## Finding the share of Al replaced by Sc that gives YAl3O6 (R3) its target mean nearest-neighbour distance

We look for the share of Al replaced by Sc that gives YAl3O6 (R3) a mean nearest-neighbour distance of 2.050 Å, to within 0.008 Å, using LDA in the unnamed plane-wave code. The setup allows runs at 0, 33.3, 66.7 and 100 % and at no other settings.

We begin with 33.3 %, which yields 1.950 Å.

That is too low, and one run does not show which way to go. A second run at 0 % gives 1.888 Å.

The linear estimate from the last two runs points to 87 %. We run at 100 %, the closest setting we have, and get 2.054 Å.

That lies close enough to 2.050 Å, and the search ends after three runs.